One by one, 9 crystals of three elements are calculated with PET-OMat-S in UPET 0.3.1, with the goal of finding a shear modulus of 46 GPa within 3 GPa.

For each candidate, the table below lists the mean nearest-neighbour distance obtained in earlier calculations.

```
candidate           mean nearest-neighbour distance (Å)
MgCo6Si6 (P6/mmm)                                 2.360
Zn3Hg2S5 (R3m)                                    2.414
Co2NiMo (Pmm2)                                    2.466
In3As2P (I-4m2)                                   2.637
GeSn4Te5 (R-3m)                                   3.149
Ru4Ge3Pb (R3)                                     2.517
Al5Cu3Pt2 (P4/mmm)                                2.622
TiTaSi2 (Pmm2)                                    2.610
ZrNb3C2 (Cm)                                      2.216
```

Earlier results give a useful pointer here: among crystals of three elements, those with a larger mean nearest-neighbour distance tend, in most cases, to have a lower shear modulus.

For Ru4Ge3Pb, the first candidate, the calculated shear modulus is 56 GPa.

This is too high, so a crystal with a larger mean nearest-neighbour distance is chosen next: TiTaSi2, with a mean nearest-neighbour distance of 2.610 Å. It gives 48 GPa.

Since this result falls within the tolerance, this is the crystal that was sought, found after two runs.